Runs with PW91 in PySCF 2.15.1 determine the thickness of a film with (110) faces at which AlP (zinc blende) has a minimum direct gap of 0.5 eV, within 0.1 eV. The crystal structures come from an earlier relaxation with a different method, PBEsol. Only the settings 5.8, 9.7, 13.6 and 17.4 Å are available for this search.

At 9.7 Å, the first calculation gives 1.3 eV. This is above the target. One run does not show which way to move, so a second run follows at 17.4 Å. It gives 1.5 eV.

The direction was wrong. The next run, at 5.8 Å on the opposite side, gives 0.5 eV. This meets the target of 0.5 eV within the tolerance, so no further run follows.